Adjusting the share of P replaced by N to set the mean nearest-neighbour distance of AlGa4P5 (Imm2)

We sought the share of P replaced by N at which the mean nearest-neighbour distance of AlGa4P5 (Imm2) reaches 2.146 Å, within 0.040 Å, using SevenNet-0 calculations in SevenNet 0.13.0. Runs can be carried out only at 0, 20, 60, 80 and 100 %, with no intermediate settings.

Starting at 100 %, we obtain 1.941 Å.

With the first run placed at one end of the range of settings and its result too low, all remaining candidates lie on a single side. Among them, 60 % comes next, and it gives 2.046 Å.

A straight line through the last two runs reaches the target at about 22 %. The nearest available setting is 20 %, which gives 2.234 Å.

Neither 20 % nor 60 %, which are adjacent among the available settings, brings the result within the tolerance, even though the target of 2.146 Å lies between their results. The closest is 20 %, with 2.234 Å. On a straight line between the two results, the target would be reached at about 39 %.

The following table gathers the complete set of runs from the preceding discussion, ordered as they were made.

```
share replaced (%)  mean nearest-neighbour distance (Å)
100                                               1.941
60                                                2.046
20                                                2.234
```